Using MACE with MACE-MPA-0, I went through 15 crystals of space group Cm one at a time to find one with a minimum optical phonon frequency of 27.1 cm⁻¹, within 3.0 cm⁻¹.

We already have the bulk modulus for all candidates from earlier calculations:

```
candidate    bulk modulus (GPa)
Al2Ga3InP6                 83.0
TiNb2MoC2                 216.8
Al4In2As5P                 70.6
Ge7Sn5                     52.0
TiSn3Se2S6                 36.7
FePdB                     211.7
Mg3PbTe2Se2                29.7
Sc3AlGaN5                 195.4
MgZrS3                     19.2
Si3Ge3Sn2                  64.9
Ga3In2As3P2                62.7
ZrTaNb2N4                 335.7
HfFe5Ge2Sn2                83.0
YAl4InN6                  151.8
Al5Cu3Rh2                 130.2
```

Past results on crystals of space group Cm point one way. A higher bulk modulus usually comes with a higher minimum optical phonon frequency, and that helps decide what to try.

The first run is for TiNb2MoC2: 134.3 cm⁻¹. The result is above the target, so the next candidate should have a lower bulk modulus. Mg3PbTe2Se2 has 29.7 GPa and comes out at 25.7 cm⁻¹. This crystal fits the target of 27.1 cm⁻¹. The search ends here.